Adjusting share of Te replaced by Se to reach a chosen lattice parameter b in TiSn3Te4S4 (C2/m)

The question was at which share of Te replaced by Se the lattice parameter b of TiSn3Te4S4 (C2/m) came to 7.87 Å, within 0.05 Å. This was answered by PBEsol calculations in VASP. The runs were limited to 0, 25, 50, 75 and 100 %. No other settings were possible.

The series began at 25 %, with a result of 8.33 Å. Since the value was too high and one run gave no direction, the next run was placed at 50 %. Result: 8.03 Å. From a straight line through the last two points, the target lay at about 63 %. At 75 %, the nearest available setting, the result was 7.84 Å. The search ended here, since the result was inside the tolerance. Total: three runs.